The aim is to find, among 13 crystals that contain antimony, a crystal whose effective hole mass is 0.212 mₑ, to within 0.030 mₑ. Candidates are calculated one after the other using PBEsol in VASP 6.6.1. For each candidate, the minimum direct gap is known from earlier calculations:

| candidate | structure | minimum direct gap (eV) |
|---|---|---|
| Nb2SbAsO8 | P1 | 1.994 |
| Al4SbAsP2 | Pmm2 | 0.603 |
| GaBSbAs | R3m | 0.784 |
| Al6SbAs3P2 | P31m | 1.654 |
| Al3Ga3InSb7 | Cm | 0.456 |
| NaTlSb2Te4 | C2/m | 0.687 |
| B3SbAs2 | Imm2 | 1.282 |
| Al4Sb3As | P-43m | 0.857 |
| CsNb2SbO7 | P4/mmm | 1.954 |
| CsMnSb | P4/nmm | 0.612 |
| Ga6SbAsP4 | Pm | 0.444 |
| InAlSb2 | Cm | 0.483 |
| Al5InSb6 | P31m | 0.819 |

Earlier results for crystals that contain antimony show that those with a larger minimum direct gap mostly have a larger effective hole mass, which helps guide the choice. First up is GaBSbAs, with a result of 0.147 mₑ. That is below the target. Next comes Al4Sb3As, with a larger minimum direct gap of 0.857 eV, and it gives 0.174 mₑ. Since the result is below the target, a crystal with a larger minimum direct gap comes next. B3SbAs2, at 1.282 eV, gives 0.226 mₑ. That matches 0.212 mₑ within the tolerance, so this crystal is the one sought, found after three runs.